A screen of crystals of three elements by band gap

In this part we want to find which of 11 crystals of three elements has a band gap of 4.788 eV, within 0.200 eV. The band gap is calculated for one candidate at a time with HSE06@PBE in GPAW. For the crystal structures we relied on a previous relaxation done with r2SCAN.

The known mean atomic mass values of the candidates are these:

| candidate | mean atomic mass (u) |
|---|---|
| LaSCl (P4/nmm) | 68.8 |
| Ga4AsP3 (Pm) | 55.8 |
| MgGeO3 (Pnma) | 29.0 |
| ZnCd3S4 (Cm) | 66.4 |
| HfSiO4 (P6_3mc) | 45.1 |
| GaHO2 (P2_13) | 25.7 |
| Na2SO4 (Fddd) | 20.3 |
| Cd2TeS (Pmn2_1) | 96.1 |
| ZrHfS4 (Cmmm) | 66.3 |
| SiGeO4 (P-6m2) | 27.5 |
| Cs2HfI6 (Fm-3m) | 134.0 |

Previous results for crystals of three elements suggest that the mean atomic mass and the band gap tend to move in opposite directions: a higher mean atomic mass mostly means a smaller band gap. We let this guide our choice.

We started with Na2SO4, which gives 7.159 eV. Since this is too high, the next candidate should have a higher mean atomic mass. We chose Ga4AsP3 (55.8 u) and got 1.914 eV. From a straight line through the last two results, the target lies at a mean atomic mass of about 36.3 u. The nearest candidate left is MgGeO3, with 29.0 u, giving 4.823 eV. So this is the crystal we were looking for.